### Finding the uniaxial strain along y that gives HgSe (zinc blende) a specified volume per atom

At which uniaxial strain along y does the volume per atom of HgSe (zinc blende) come to 28.74 Å³, within 0.03 Å³? Calculations with PBEsol, carried out in the unnamed code, are used to answer this. Runs are possible at -5.02, -2.74, -0.27 and 0 %, and at no intermediate or other setting.

The first run, at 0 %, gives 28.84 Å³.

The current value is too high. It is known that stretching a crystal usually gives it more volume, so the search continues with -0.27 %, which yields 28.76 Å³. This is within the tolerance, and the search ends here.